Task: find the thickness of a film with (001) faces that brings the mean nearest-neighbour distance of AlCo (P2_13) to 2.3280 Å (tolerance 0.0020 Å). Method: MEAM, program: LAMMPS. Runs can be carried out at 4.5, 6.8, 9.1 and 11.4 Å and at no other setting.

A first calculation at 11.4 Å returns 2.3408 Å.

The first run lies at a limit of the range, and its result is too high. Only one direction is left. The run at 9.1 Å gives 2.3287 Å. The deviation from the target 2.3280 Å is within the tolerance. The search ends here.